## Locating the biaxial strain in the (0001) plane at which ZnO (wurtzite) attains a given elastic constant C33

A series of PBEsol calculations in Quantum ESPRESSO was undertaken to establish the biaxial strain in the (0001) plane at which the elastic constant C33 of ZnO (wurtzite) lies within 4 GPa of 170 GPa. Calculations can be carried out only at the following settings: 0, +1.2, +2.4 and +3.6 %.

The initial run was made at 0 % and produced 216 GPa. The first run used the setting at one end of the range, and its value came out too high. That leaves only the settings on one side, so +1.2 % is tried next. It gives 194 GPa.

A straight line through the last two runs reaches the target at about +2.5 %. The nearest available setting is +2.4 %, which gave 170 GPa. The target of 170 GPa is thus reached at +2.4 %, where the value is 170 GPa.